### Setting the volume per atom of Ti3Sn (Cu3Au type) by variation of strain along [111] under uniaxial stress

At which strain along [111] under uniaxial stress does the volume per atom of Ti3Sn (Cu3Au type) reach 17.488 Å³, within 0.008 Å³? This is determined by calculations with PBEsol in SIESTA 5.4.2. The available settings are limited to -0.5, 0, +0.5 and +1 %.

Run 1, at 0 %: 17.540 Å³. Result so far: too high. It is known that stretching a crystal usually gives it more volume. Accordingly, -0.5 % was run next and gave 17.487 Å³.

The result lies within the tolerance of the target, so the search was ended after two runs. Interpolation between the runs puts the exact value of 17.488 Å³ at about -0.491 %.